**Crystals that contain chlorine and their band gaps: finding the one we needed**

We had 11 crystals that contain chlorine and wanted one with a band gap of 6.34 eV, give or take 0.20 eV. Each candidate took its own G0W0@PBE calculation in ABINIT 10.8.3, one after the other. We did not relax the structures in these runs. That had been done beforehand with PBE+D3(BJ).

What we knew going in was the mean atomic mass of each candidate, shown below.

| candidate | structure | mean atomic mass (u) |
|---|---|---|
| Ca2H2BrCl | P4mm | 32.9 |
| TiCdCl2O2 | Pmm2 | 43.9 |
| MgCl2 | fluorite | 31.7 |
| InAuCl4 | C2/m | 75.6 |
| TiHgCl2O2 | Pmm2 | 58.6 |
| Mg2BrCl3 | P3m1 | 39.1 |
| ZnCl2 | P4_2/nmc | 45.4 |
| ZrPCl | P3m1 | 52.5 |
| BiClO | P4/nmm | 86.8 |
| MgCl2 | P-4m2 | 31.7 |
| SrHCl | P4/nmm | 41.4 |

Earlier results for crystals that contain chlorine showed that those with a higher mean atomic mass mostly had a smaller band gap. We used that to guide the choice.

The search began with InAuCl4, at 2.42 eV. It was too low, so we went for a crystal with a lower mean atomic mass. That was Mg2BrCl3, at 39.1 u, and it came out at 7.01 eV. Joining the last two results with a straight line, we put the target at a mean atomic mass of roughly 44.4 u. We took TiCdCl2O2, the closest one left at 43.9 u, and got 4.17 eV. The linear estimate from the last two results gave a mean atomic mass of about 40.2 u for the target. Nearest among the rest was SrHCl, at 41.4 u, with a result of 6.14 eV. So this was the crystal we had been looking for.